The aim is to find, among 10 crystals of three elements, one with a mean nearest-neighbour distance of 2.5418 Å, within 0.0400 Å. Candidates are calculated one after another with PBE+D3(BJ) in VASP 6.6.1. For each candidate, the mean atomic mass is already available:

| candidate | mean atomic mass (u) |
|---|---|
| VSnS4 (C2/m) | 49.65 |
| Mo3SnTe8 (Pm) | 118.95 |
| AlGaS3 (R3c) | 38.58 |
| VMoS4 (P-3m1) | 45.86 |
| LiH2N (P-42_1m) | 5.74 |
| AlCuO2 (P4/mmm) | 30.63 |
| Sb4Te3Se3 (C2/m) | 110.68 |
| Sn2Se3S (Pm) | 84.40 |
| In8Se3S (P3m1) | 98.96 |
| Zn2CdPb (F-43m) | 112.59 |

Earlier results for crystals of three elements show that those with a higher mean atomic mass mostly have a larger mean nearest-neighbour distance. This guides the choice of the next candidate.

First comes Zn2CdPb, with a mean nearest-neighbour distance of 3.0272 Å. The value lies above the target, so the next candidate needs a lower mean atomic mass. Sn2Se3S, with 84.40 u, gives 2.6670 Å. Too high. The search moves to a lower mean atomic mass and takes VSnS4 (49.65 u). Its result is 2.4075 Å. Given the rule of the search and the results of three runs, the wanted mean atomic mass should be between 49.65 u and 84.40 u. No candidate that has not yet been tried has a value in that span, so the search ends without a match. The best result was 2.6670 Å, for Sn2Se3S.